The question here is at which biaxial strain in the (100) plane the density of Ta2AsP (Imm2) reaches 11.760 g/cm³, within 0.020 g/cm³. We answer it with MACE-MPA-0 calculations in MACE 0.3.16. The list of possible settings is short: -0.8, 0, +0.8 and +1.6 %. Nothing outside that list can be run.

First we try +1.6 %. The result is 11.527 g/cm³. Here the physics tells us where to go: stretching a crystal usually lowers its density. Our value is too low, so we step to +0.8 % and get 11.646 g/cm³. A straight line through the two most recent points crosses the target at about +0.03 %. Running at the nearest setting, 0 %, gives 11.765 g/cm³. This is close enough to 11.760 g/cm³, and we can stop after three runs.